At which strain along [11-20] under uniaxial stress does the volume per atom of HfOsSi (P-62m) reach 15.26 Å³, within 0.01 Å³? I ran PET-OMAD-S calculations in UPET to find out. For this check, the available settings are -2.4, -1.2, 0, +1.2 and +2.4 %, so the answer has to come from one of those.

Run 1 at 0 % comes out at 15.40 Å³.
Stretching a crystal usually gives it more volume. Given that the value is too high, -1.2 % is the sensible next setting, and it gives 15.33 Å³.
A linear estimate gives about -2.4 %. The closest available setting is -2.4 %, with 15.26 Å³.
Good enough. The search ends here, after three runs in total.